To find a crystal with a maximum zone-centre phonon frequency without LO shift of 822 cm⁻¹, within 30 cm⁻¹, among 16 crystals of space group P4/mmm, the candidates are calculated successively with SevenNet-0 in SevenNet.

For each candidate, the mean atomic mass is already available and is listed below.

```
candidate   mean atomic mass (u)
K2SnPbF6                    51.8
Ca2ScTaO6                   40.2
TiGe2SnO6                   40.8
Ba2SrHf3O9                  69.4
Sr3Ru2SnO9                  48.5
HfTiGe2O6                   46.8
Mg6CdSn                     47.1
FePt                       125.5
Sr2NbSnO6                   48.3
MnCo6Pt                     75.5
Nd2NiSnO6                   56.2
CaFeCO2                     28.0
TiTaW2                     149.1
Zr2Hf2O                    111.1
Ba3Ti2RuO9                  50.2
ScZn2Ge                     62.1
```

The choice is guided by a trend in earlier results for crystals of space group P4/mmm: those with a higher mean atomic mass mostly show a lower maximum zone-centre phonon frequency without LO shift. The first candidate is Nd2NiSnO6, for which the maximum zone-centre phonon frequency without LO shift comes out as 768 cm⁻¹. The result lies below the target. A candidate with a lower mean atomic mass is therefore selected, namely Ba3Ti2RuO9, at 50.2 u, and its calculation yields 585 cm⁻¹. With Ba3Ti2RuO9, the result moves away from the target, in contrast to what the rule of thumb suggests. Since the mean atomic mass is clearly not decisive by itself, the search is continued. Since the value falls short of the target, the next candidate should have a lower mean atomic mass. The choice falls on CaFeCO2 (28.0 u), which gives 990 cm⁻¹. A straight line through the preceding two results meets the target at a mean atomic mass of approximately 37.2 u. The candidate closest to this is Ca2ScTaO6, with 40.2 u, and it yields 809 cm⁻¹. This identifies the crystal sought, and the search concludes after four runs.